## Finding a crystal with a target bulk modulus among crystals that contain titanium

Among 12 crystals that contain titanium, we search for one with a bulk modulus of 251.12 GPa, within 5.00 GPa, calculating each candidate in turn with PET-MAD-S 1.6 in UPET. Each candidate's formation energy comes from earlier calculations and appears in the table below.

| candidate | formation energy (eV/atom) |
|---|---|
| TiN (rock salt) | -1.993 |
| HfTi2VSi4Ge4 (C222) | -0.383 |
| HfTi2CN2 (C2/c) | -1.706 |
| TiSn2N4 (I-42d) | -0.378 |
| Zr2Ti2NbWN6 (P3m1) | -1.457 |
| Ti2AlRu (P3m1) | -0.241 |
| TiV (Pmmn) | 0.139 |
| TiTaAl6 (P-6m2) | -0.253 |
| TiMoN2 (P-3m1) | -1.152 |
| Zr2HfTiSi4 (P2_1) | -0.894 |
| HfTi2WSi4 (Pm) | -0.614 |
| Zr2HfTiSi4 (Pm) | -0.894 |

Earlier data on crystals that contain titanium suggest that the formation energy and the bulk modulus move apart: a higher formation energy mostly comes with a lower bulk modulus. The choice of candidates follows this.

TiSn2N4 goes first, with a bulk modulus of 141.38 GPa. That is too low, so we pick a crystal with a lower formation energy: Zr2Ti2NbWN6, with -1.457 eV/atom. It gives 231.23 GPa. A straight line through the last two results puts the target at a formation energy of about -1.696 eV/atom. Of the remaining candidates, HfTi2CN2 comes nearest with -1.706 eV/atom, and it gives 237.52 GPa. Since the value lies below the target, we choose TiN for its lower formation energy, -1.993 eV/atom. Its result is 252.29 GPa. The result meets the target of 251.12 GPa, so this crystal is the answer.